Matching a wanted surface energy within a set of films that contain tungsten

Here we have 13 films that contain tungsten. We want one whose surface energy is 2.217 J/m², give or take 0.090 J/m². The runs use PET-OMAD-S in UPET 0.3.1, one candidate at a time.

Below is the mean nearest-neighbour distance of each candidate, as found in earlier calculations.

\begin{tabular}{lrrr}
\hline
candidate & crystal structure & film & mean nearest-neighbour distance (Å) \\
\hline
WO3(100) & P4/ncc & 8.0 Å & 1.7806 \\
CaWO4(001) & I4\_1/a & 8.6 Å & 1.8879 \\
V3Al2WC2(11-20) & P3m1 & 4.4 Å & 2.1294 \\
Ta4WC5(100) & I4/m & 10.6 Å & 2.1130 \\
TaW2Mo2(010) & Fmm2 & 6.8 Å & 2.6905 \\
VWO4(010) & Cmmm & 10.1 Å & 1.9007 \\
TaNbW2O8(010) & Cmm2 & 10.5 Å & 1.9541 \\
NbW2Si6(001) & Fmmm & 6.8 Å & 2.5743 \\
Ta2WMo2(100) & C2/m & 19.4 Å & 2.6731 \\
WMo3N2(100) & Imm2 & 8.4 Å & 2.0659 \\
WMoN2(100) & Pnnm & 7.4 Å & 2.1056 \\
TaWMo(100) & Fmm2 & 7.9 Å & 2.6340 \\
TiWO4(100) & I-4m2 & 5.9 Å & 1.8319 \\
\hline
\end{tabular}

For films that contain tungsten, earlier results link mean nearest-neighbour distance and surface energy. Where the mean nearest-neighbour distance is larger, the surface energy is mostly higher too. This helps us pick candidates.

First we calculate CaWO4(001). Its surface energy is 0.487 J/m².

The value is below the target. Next comes NbW2Si6(001), whose mean nearest-neighbour distance is larger at 2.5743 Å. The result is 2.278 J/m².

It is within the tolerance, so the search ends with this crystal.